This section describes a search among 15 crystals of the CsCl type for a density of 14.60 g/cm³, with a tolerance of 0.40 g/cm³. Calculations are performed with PBE in VASP, one candidate at a time. Before the search, the mean atomic mass of each candidate is already available, as shown in the following table.

```
candidate  mean atomic mass (u)
GeN                          43
SiBr                         54
CaNb                         66
RuSi                         65
CdOs                        151
PTe                          79
HfOs                        184
LiSm                         79
ScBi                        127
CuI                          95
HfB                          95
KHf                         109
SrCl                         62
ZnP                          48
PbSe                        143
```

In earlier results for crystals of the CsCl type, the density is mostly higher when the mean atomic mass is higher. The selection of candidates is based on this.

1. The calculation of KHf is carried out first and gives 5.62 g/cm³.
2. A higher mean atomic mass is sought in the next candidate because the last result lies below the target. This leads to HfOs, with 184 u, which gives 17.71 g/cm³.
3. A linear estimate from the last two results places the target near a mean atomic mass of 165 u. The closest remaining candidate is CdOs, at 151 u, which yields 14.86 g/cm³.

The target is thereby met within the tolerance, and this crystal is taken as the one looked for.